At which pressure does the lattice parameter a of VAl3 (I4/mmm) come to 3.646 Å, within 0.005 Å? Calculations with r2SCAN in the unnamed plane-wave code are used to answer this. Calculations are available only at the following settings: 0, 3, 6 and 12 GPa.

The first setting tried is 0 GPa, and the value there is 3.744 Å.

As the result to date is too high, and because pressure usually shortens the lattice parameters, the search moves to 3 GPa. This gives 3.717 Å.

On a straight line through the two latest runs, the target falls at about 10.9 GPa. At 12 GPa, the nearest setting, the value is 3.649 Å.

This is within the tolerance, and the search ends after three runs.

The complete record of these runs follows, arranged in the order in which they were performed.

| pressure (GPa) | a (Å) |
|---|---|
| 0 | 3.744 |
| 3 | 3.717 |
| 12 | 3.649 |